This search looks for a crystal with a lattice parameter a of 3.1405 Å, within 0.0300 Å, among 8 crystals of space group Pmmn that contain sulfur. Each candidate is calculated separately with LDA as implemented in SIESTA 5.4.2. The mean atomic mass of each candidate is already known and is listed below.

<table>
<tr><th>candidate</th><th>mean atomic mass (u)</th></tr>
<tr><td>Hg2TeS</td><td>140.21</td></tr>
<tr><td>VMoS4</td><td>45.86</td></tr>
<tr><td>WMoS4</td><td>68.01</td></tr>
<tr><td>MgPbS2</td><td>73.91</td></tr>
<tr><td>MoSnS4</td><td>57.15</td></tr>
<tr><td>ZnPbS2</td><td>84.17</td></tr>
<tr><td>CdPbS2</td><td>95.93</td></tr>
<tr><td>TaMoS4</td><td>67.52</td></tr>
</table>

Earlier results show that for crystals of space group Pmmn that contain sulfur the lattice parameter a is mostly larger when the mean atomic mass is higher. The choice of candidates follows this trend.

Starting with MgPbS2, the calculated lattice parameter a is 3.8376 Å. With the value too high, the next choice is MoSnS4, whose mean atomic mass of 57.15 u is lower. The calculation gives 3.3162 Å. Joining the two latest results by a straight line gives a mean atomic mass of roughly 51.50 u for the target. Among those left, VMoS4, with 45.86 u, lies nearest. Its result is 3.1203 Å. This lies within the tolerance, which identifies this crystal as the one sought.